The biaxial strain in the (001) plane at which MnFeAs (P4/nmm) reaches a set mean nearest-neighbour distance

The mean nearest-neighbour distance of MnFeAs (P4/nmm) depends on the biaxial strain in the (001) plane. The aim is a value of 2.449 Å, within 0.001 Å. The runs use PET-OMat-S in UPET 0.3.1. Calculations are available only at 0, +0.5, +1 and +1.5 %.

The first run is at 0 %. It gives 2.439 Å.

A result that is too low calls for a change of setting. The change is chosen because stretching a crystal usually moves its atoms apart. +1 % is taken next. It yields 2.446 Å.

A linear estimate gives about +1.43 %. The run is made at +1.5 %, as close as the settings allow. The result is 2.449 Å.

The target of 2.449 Å is reached within the tolerance. The search ends after three runs.

For reference, the following table gives every run in the order in which it was made.

| strain (%) | mean nearest-neighbour distance (Å) |
|---|---|
| 0 | 2.439 |
| 1 | 2.446 |
| 1.5 | 2.449 |